The density of LuVO4 (I4_1/amd) as a function of strain along [001] under uniaxial stress

The task is to find the strain along [001] under uniaxial stress at which LuVO4 (I4_1/amd) has a density of 6.18 g/cm³, to within 0.01 g/cm³. Calculations with r2SCAN, run in the unnamed code, are used for this. Calculations are available only at the following settings: 0, +1.5, +3 and +4.5 %.

We begin at 0 %, which yields 6.29 g/cm³.

Result so far: too high. Physical basis for the next step: stretching a crystal usually lowers its density. Next setting: +1.5 %, giving 6.25 g/cm³.

From a linear estimate based on the last two runs, the target should be reached at roughly +4.1 %. The nearest available setting is +4.5 %, so the next run is made there. It gives 6.18 g/cm³.

The result lies within the tolerance of the target value, and the search stops after three runs.